**Tuning the band gap of Al5In3Sb4As2P2 (Cm) through the biaxial strain in the (010) plane**

At which biaxial strain in the (010) plane does Al5In3Sb4As2P2 (Cm) reach a band gap of 0.52 eV, within 0.01 eV? This is answered with optB88-vdW calculations in CP2K. Structure relaxation had been done separately with PBEsol. Only the settings -0.8, 0, +0.8 and +1.6 % are available for calculation.

The search starts at 0 %, which gives 0.50 eV. The value lies too low. To find which way to go, the next run is at -0.8 %, and it gives 0.55 eV. The search ends without a setting that meets the tolerance. The two neighbouring settings -0.8 % and 0 % bracket the target of 0.52 eV. Their results both lie outside the tolerance. The closest result is 0.50 eV, obtained with 0 %. Interpolating linearly between them gives about -0.32 %.